The question is at which strain along [010] under uniaxial stress the density of Nb4AsP3 (C2) reaches 6.790 g/cm³, within 0.008 g/cm³. I answer it with PBE calculations in VASP. Only the following settings can be run: -2.4, -1.2, 0, +1.2 and +2.4 %.

A first calculation at +2.4 % yields 6.753 g/cm³. The value so far is too low. Since stretching a crystal usually lowers its density, I moved to 0 %, which gave 6.830 g/cm³. From the last two runs, a linear estimate points to about +1.2 %, so I chose +1.2 % as the nearest available setting. It gives 6.792 g/cm³. That is within tolerance, so I stopped there.

All runs from the steps above appear below in chronological order.

| strain (%) | density (g/cm³) |
|---|---|
| 2.4 | 6.753 |
| 0 | 6.830 |
| 1.2 | 6.792 |